## Finding the pressure that gives CuPt3 (Pmmm) the wanted Fermi velocity

Our question is this: which pressure brings the Fermi velocity of CuPt3 (Pmmm) to 2.71 ×10⁵ m/s, to within 0.01 ×10⁵ m/s? To find out, we run calculations with PBE in VASP 6.6.1. Only the settings 0, 2.5, 5, 7.5 and 10 GPa can be used for the runs, so we have to pick from this list.

The calculation at 0 GPa comes first and gives 2.64 ×10⁵ m/s. Here is what we know so far: the first run used the end of the range, and its value is too low. The remaining settings all lie on one side of it. Trying 5 GPa next, we get 2.69 ×10⁵ m/s. With a straight line through the two latest results, we expect the target near 7.0 GPa. The nearest setting we have is 7.5 GPa, and there we get 2.71 ×10⁵ m/s. Good, that lies within the tolerance of the target value. The search ends here.

For an overview, the following table collects all the runs in the order they were carried out.

```
pressure (GPa)  mean Fermi velocity (×10⁵ m/s)
0                                         2.64
5                                         2.69
7.5                                       2.71
```